# Band gap of ZrGeO4 (I4_1/a) as a function of biaxial strain in the (001) plane

Aim: find the biaxial strain in the (001) plane at which ZrGeO4 (I4_1/a) has a band gap of 5.50 eV, within 0.02 eV. Method: TASK, run in VASP 6.6.1. Before these calculations, each structure was relaxed using HSE06. The choice is restricted to -1.5, -0.75, 0, +0.75 and +1.5 %.

The first run, at +1.5 %, gives 5.13 eV. The first run used the setting at one end of the range, and its value was too low. Only settings on one side remain, so 0 % is next. It gives 5.36 eV.

A straight line through the last two runs reaches the target at about -0.91 %. The nearest available setting, -0.75 %, gives 5.43 eV. The last two runs, joined by a straight line, point to about -1.50 %. The run is made at -1.5 %, the nearest setting, and gives 5.50 eV. That is within the tolerance, so the search ends here.